# Films that contain cadmium screened for a wanted ionisation energy

This section identifies which of 12 films that contain cadmium has an ionisation energy of 5.319 eV, within 0.070 eV. We calculated candidates one by one with LDA in SIESTA. Structural relaxation had been done with PBE before these calculations. The candidates and their band gap, taken from earlier calculations, are given below.

| candidate | crystal structure | film | band gap (eV) |
|---|---|---|---|
| CdAs(001) | Pbca | 12.3 Å | 0.362 |
| Zn3Cd2SeS4(11-20) | R3m | 4.0 Å | 2.619 |
| CdSiO3(100) | C2/m | 6.7 Å | 2.195 |
| HfCdO3(001) | C2/m | 14.1 Å | 2.463 |
| MgCdTe2(11-20) | P3m1 | 9.3 Å | 2.009 |
| ZrCdSeC(11-20) | P3m1 | 8.0 Å | 0.839 |
| MgCd2Te3(11-20) | P3m1 | 9.3 Å | 1.688 |
| Zn4CdSe5(100) | I-4m2 | 8.2 Å | 1.710 |
| ZnCd4Te5(100) | Imm2 | 9.2 Å | 1.472 |
| Cd2HgTe2Se(010) | Imm2 | 9.2 Å | 1.026 |
| MgCd3HgTe5(100) | Imm2 | 7.0 Å | 1.391 |
| CdHgS2(11-20) | P3m1 | 4.2 Å | 2.093 |

Among films that contain cadmium, a larger band gap mostly goes with a higher ionisation energy, according to earlier results. This trend guided the search.

For ZnCd4Te5(100), the first candidate, the ionisation energy is 5.435 eV. The value is too high. The next candidate, MgCd3HgTe5(100), has a smaller band gap of 1.391 eV and gives 5.349 eV. The result lies within the tolerance. This crystal is the one sought for a target of 5.319 eV, found after two runs.